Strain normal to the plane of TiNbSi2Ge2 (C2) as a function of biaxial strain in the (100) plane

The question addressed here is which biaxial strain in the (100) plane gives TiNbSi2Ge2 (C2) a strain normal to the plane of −0.3 %, with a tolerance of 0.1 %. The answer is obtained from PBE calculations in VASP. Calculations are available only at the following settings: -1.6, -0.8, +0.8 and +1.6 %.

Starting at −0.8 %, the value obtained is 0.3 %. At this stage the result is too high. It is known that a crystal that is stretched in a plane usually gets thinner across it. The search therefore moves to +1.6 %, where the calculated value is −0.7 %. A linear estimate based on the last two results places the target near +0.64 %. The run is made at the closest available setting, +0.8 %, and yields −0.3 %. This is sufficiently close to −0.3 %, and the search concludes at this point.